Searching crystals of space group P2/m for a chosen maximum atomic spin moment

Among 13 crystals of space group P2/m, we calculate the maximum atomic spin moment of one candidate at a time with PBE in the unnamed plane-wave code, looking for one within 0.100 μB of 1.347 μB. The mean nearest-neighbour distance of every candidate is known from previous calculations. Here they are:

| candidate | mean nearest-neighbour distance (Å) |
|---|---|
| Hf2TiCrN4 | 2.1715 |
| LiCo2O4 | 1.9241 |
| In6Co2CuAu3 | 2.7627 |
| Ni3Cu3Ir2 | 2.5209 |
| Ti3TaO8 | 1.9623 |
| NaCr2S4 | 2.4539 |
| Mn3FeSb4 | 2.6892 |
| Fe3NiAs8 | 2.3549 |
| Fe3CoNi8 | 2.4897 |
| NaFe2S4 | 2.3699 |
| Co2Cu | 2.4782 |
| Fe2NiPt | 2.6019 |
| TiNb2CrN4 | 2.1220 |

The choice is guided by a pattern seen earlier in crystals of space group P2/m. Those whose mean nearest-neighbour distance is larger mostly have a larger maximum atomic spin moment.

The first candidate is Co2Cu, with a maximum atomic spin moment of 1.742 μB. The value lies above the target. A crystal with a smaller mean nearest-neighbour distance should help, so NaFe2S4 (2.3699 Å) is next, giving 1.337 μB. So this is the crystal we set out to find, and it took two runs to get there.